Which of 12 crystals of space group Pm-3n has a lattice parameter a of 4.554 Å, within 0.040 Å? To find out, the lattice parameter a is calculated for one candidate at a time with r2SCAN in the unnamed plane-wave code.

Each candidate's mean atomic mass, known beforehand, appears in the table that follows.

| candidate | mean atomic mass (u) |
|---|---|
| AuHg3 | 200 |
| Ta3Sn | 165 |
| Nb3Sn | 99 |
| Nb3Al | 76 |
| Nb3Os | 117 |
| Cr3Ge | 57 |
| Ti3Ir | 84 |
| Cu3As | 66 |
| Nb3In | 98 |
| ZnNi3O4 | 38 |
| In3Au | 135 |
| Ta3Rh | 161 |

Since earlier results for crystals of space group Pm-3n show that a higher mean atomic mass mostly goes with a larger lattice parameter a, the mean atomic mass of each candidate serves as a guide in choosing which one to try.

Taking In3Au first, we obtain 5.744 Å. Because the last value is too high, the next candidate should have a lower mean atomic mass. Cr3Ge, at 57 u, is chosen and yields 4.546 Å. With that, the search is over, since this crystal matches the target within the tolerance after two runs.